Biaxial strain in the (0001) plane as a means of fixing the maximum zone-centre phonon frequency without LO shift of NbMo2 (CdI2 type)

This experiment determines, with r2SCAN in VASP, the biaxial strain in the (0001) plane at which NbMo2 (CdI2 type) has a maximum zone-centre phonon frequency without LO shift within 1.0 cm⁻¹ of 232.7 cm⁻¹. The available settings are limited to 0, +1.2, +2.4 and +3.6 %, and each run uses one of these.

At 0 % the first result is 237.2 cm⁻¹. The first run used an end setting of the range and its result was too high, so only settings on one side remain. The next is +1.2 %, which gives 229.9 cm⁻¹. The search ends without a match. Settings 0 % and +1.2 % are adjacent, and their results bracket the target of 232.7 cm⁻¹, yet both fall outside the tolerance. The closest is +1.2 %, giving 229.9 cm⁻¹. Linear interpolation between them places the target at about +0.7 %.